Adjusting biaxial strain in the (11-20) plane to reach a specified mean nearest-neighbour distance in SiGe (R-3m)

The aim is to find the biaxial strain in the (11-20) plane at which SiGe (R-3m) has a mean nearest-neighbour distance of 2.342 Å, within 0.001 Å. Each run is an LDA calculation in CP2K 2026.2. No settings other than -1.5, -1, -0.5 and 0 % can be run.

Starting at 0 % gives 2.350 Å.

Stretching a crystal usually moves its atoms apart. With the value too high, −0.5 % is the next setting, and it yields 2.341 Å.

This matches the target within tolerance. Two runs in total.

By interpolation, the setting for exactly 2.342 Å is about −0.444 %.